The biaxial strain in the (010) plane at which the band gap of Na2CaSnO4 (C2/m) reaches 1.93 eV, within 0.01 eV, is determined from PBEsol calculations performed with VASP 6.6.1. Runs could be performed at -1.6, -0.8, 0, +0.8 and +1.6 % only.

The first run, at −1.6 %, gives 2.19 eV. The value from the first run at an extreme setting was found to be too high, which left settings on one side only. −0.8 % was taken next and gave 2.12 eV. A straight line through the last two runs reaches the target at about +1.37 %. The nearest available setting, +1.6 %, gives 1.93 eV. The result falls within the tolerance, and the search was terminated at this point.